## Effect of pressure on the product of resistivity and mean free path of Cr (bcc), with a target value in view

At which pressure does the product of resistivity and mean free path of Cr (bcc) reach 5.38 ×10⁻¹⁶ Ω m², within 0.01 ×10⁻¹⁶ Ω m²? I answer this with LDA calculations in Quantum ESPRESSO. Runs are available at 0, 3, 6 and 9 GPa and at no other settings.

The first run, at 9 GPa, gives 5.17 ×10⁻¹⁶ Ω m². My first run used the setting at one end of the range, and its result came out too low. That leaves only settings on one side, so I ran 3 GPa next, which gives 5.31 ×10⁻¹⁶ Ω m². Drawing a straight line through the last two results puts the target near 0.0 GPa. At 0 GPa, the nearest setting, I obtain 5.38 ×10⁻¹⁶ Ω m². The value is close enough to 5.38 ×10⁻¹⁶ Ω m², so I end the search after three runs.